Looking among 11 crystals of space group P2_1/c for a minimum optical phonon frequency of 16.1 cm⁻¹ within 4.0 cm⁻¹. Minimum optical phonon frequency is calculated for one candidate at a time, with PBE in VASP.

Earlier calculations give the mean nearest-neighbour distance of each candidate:

| candidate | mean nearest-neighbour distance (Å) |
|---|---|
| GeSnO4 | 1.936 |
| AgO | 2.073 |
| CdSb4 | 2.877 |
| TaPO | 2.181 |
| LaAgTeSe | 2.784 |
| HgSb4 | 2.840 |
| FeTeS | 2.395 |
| TaNO | 2.036 |
| SiGeO4 | 1.797 |
| ZrO2 | 2.095 |
| Mg3N2O8 | 1.533 |

Earlier results for crystals of space group P2_1/c show that those with a larger mean nearest-neighbour distance mostly have a lower minimum optical phonon frequency. This guides the choice. Run 1 is LaAgTeSe, with minimum optical phonon frequency at 40.0 cm⁻¹. This is too high, so a crystal with a larger mean nearest-neighbour distance is taken next: CdSb4, whose mean nearest-neighbour distance is 2.877 Å. It gives 14.5 cm⁻¹. This crystal meets the target of 16.1 cm⁻¹ within tolerance. Search ends.